## Which of the crystals that contain zirconium meets the volume per atom requirement

Goal: pick, from 14 crystals that contain zirconium, a crystal with a volume per atom of 13.03 Å³ within 0.30 Å³. The volume per atom comes from HSE06 runs in VASP 6.6.1, one candidate at a time.

Below, the table shows the mean atomic mass already available for all candidates.

| candidate | structure | mean atomic mass (u) |
|---|---|---|
| BaZrO3 | cubic perovskite | 55.31 |
| ZrTa3C4 | Pm-3m | 85.26 |
| ZrTi2GeO8 | Cmmm | 32.30 |
| ZrHfTi2O8 | Cmmm | 41.12 |
| ZrGe2SnO6 | P4/mmm | 45.12 |
| Zr2HfSiC4 | P3m1 | 54.63 |
| Zr3HfO8 | I-42m | 48.35 |
| ZrS | zinc blende | 61.64 |
| ZrSnO4 | Pmmn | 45.66 |
| ZrSnO4 | I-4m2 | 45.66 |
| MgZrTlIr | F-43m | 128.03 |
| ZrSn3O8 | Immm | 47.95 |
| ZrS | NiAs type | 61.64 |
| ZrC | rock salt | 51.62 |

The choice draws on earlier results for crystals that contain zirconium: where the mean atomic mass is higher, the volume per atom is mostly larger as well.

We start with ZrSn3O8, which gives 12.27 Å³. The result falls short of the target. We move to a higher mean atomic mass and take ZrC (51.62 u), which yields 12.91 Å³. That value meets the target, which identifies this crystal and ends the search.